## Screening crystals of space group P4/nmm that contain carbon for a target mean nearest-neighbour distance

Using VASP 6.6.1 with PBEsol, the workflow calculates the mean nearest-neighbour distance of 9 crystals of space group P4/nmm that contain carbon one by one until it finds a value of 1.971 Å, within 0.010 Å.

Already known for every candidate, the mean atomic mass is given in the following table.

\begin{tabular}{lr}
\hline
candidate & mean atomic mass (u) \\
\hline
ZrTiC2 & 40.8 \\
HfTaC2 & 95.9 \\
NbAlC & 44.0 \\
NbCrC & 52.3 \\
NbSiC & 44.3 \\
ZrNbC2 & 52.0 \\
NbMoC & 67.0 \\
Nb2CN & 53.0 \\
LiNiBC & 22.1 \\
\hline
\end{tabular}

The choice is guided by earlier results for crystals of space group P4/nmm that contain carbon, where the mean nearest-neighbour distance is mostly larger when the mean atomic mass is higher.

1. Beginning with NbCrC, the workflow obtains a mean nearest-neighbour distance of 2.021 Å.
2. With the last result too high, NbSiC is chosen next for its lower mean atomic mass of 44.3 u. Its calculation gives 1.970 Å.

This crystal satisfies the target within the tolerance, which ends the search after two runs.